### Setting the lattice parameter b of Bi2Sb2Se3S3 (R3m) by adjusting the share of Se replaced by Te

The aim of this search is to find the share of Se replaced by Te at which the lattice parameter b of Bi2Sb2Se3S3 (R3m) reaches 4.06 Å, within 0.01 Å. The question is answered with PBE+D3(BJ) calculations in CP2K. Only the settings 0, 16.7, 50, 83.3 and 100 % are available for the runs.

The initial run is made at 50 % and gives 4.10 Å. With the value above the target and only one run available, it is not clear in which direction to proceed, so the setting is tried at 100 % as well. This gives 4.17 Å. Drawing a straight line through the last two runs places the target near 21 %. The closest setting that can be used is 16.7 %, and there the result is 4.06 Å. With this result the target of 4.06 Å is met within the tolerance, and the search ends.